The question is which pressure brings the volume per atom of NaLiMg2F6 (Amm2) to 9.619 Å³, within 0.050 Å³. Each run uses r2SCAN in VASP. The search is limited to runs at 0, 2.5, 5 and 10 GPa.

A first calculation at 2.5 GPa yields 9.916 Å³.

The value so far is too high. Since pressure lowers the volume per atom, the next run uses 5 GPa, which gives 9.634 Å³. The result lies within tolerance, and the search is complete after two runs.